The aim is to find the number of layers at which WTe2 (P6_3/mmc) has an electron affinity of 3.846 eV, to within 0.003 eV. Runs are made with optB88-vdW in VASP. These values rest on structures relaxed earlier with rev-vdW-DF2. The available settings are 1, 2, 3 and 4 layers. Runs at other values are not possible.

At 3 layers the result is 3.920 eV. That is higher than wanted, but from one run the direction is unclear. A run at 2 layers gives 3.854 eV. The last step went the right way but not far enough, so the next run is at 1 layer, further on. It gives 3.846 eV. Since this lies within the tolerance, the setting is accepted and the search ends.